Which of these 13 crystals of 5 elements has a minimum direct gap of 3.1 eV, within 0.2 eV? We calculate the minimum direct gap one candidate at a time with PBE in SIESTA. We already have the volume per atom for all candidates from earlier calculations. Here they are.

| candidate | volume per atom (Å³) |
|---|---|
| CsK2ScV2O8 (P-3m1) | 16.42 |
| BaSrZrSnO6 (P4/mmm) | 14.66 |
| SrCaZrSnO6 (P4/mmm) | 14.12 |
| CaLi2MgP2O8 (P-3) | 10.79 |
| Mg3ZnCd2Se3S3 (Cm) | 25.88 |
| Mg4Zr2SiSnN8 (P1) | 13.65 |
| Li2MgPbP2O8 (P-3) | 11.25 |
| SrCaZrHfO6 (F-43m) | 14.21 |
| BaLi2MgP2O8 (P-3) | 11.55 |
| NaLiTaNbO6 (R3) | 11.67 |
| Mg3Si2Ge2SnN8 (P1) | 12.40 |
| Mg4Hf2SiSnN8 (P1) | 13.56 |
| BaZrSnPbO6 (Pmm2) | 14.86 |

Among crystals of 5 elements, a larger volume per atom has mostly gone with a smaller minimum direct gap in earlier results. That guides which candidate we try. The first calculation, for Mg4Hf2SiSnN8, gives a minimum direct gap of 2.6 eV. Since that is too low, we choose Mg3Si2Ge2SnN8, with a smaller volume per atom of 12.40 Å³, and obtain 1.8 eV. The result for Mg3Si2Ge2SnN8 moved away from the target, against the rule of thumb, so volume per atom is not all that counts. We continue. Since that is too low, we choose CaLi2MgP2O8, with a smaller volume per atom of 10.79 Å³, and obtain 5.5 eV. Drawing a line through the last two points, the target sits near a volume per atom of 11.83 Å³. NaLiTaNbO6 comes closest with 11.67 Å³ and gives 3.2 eV. So this crystal is the one we were looking for.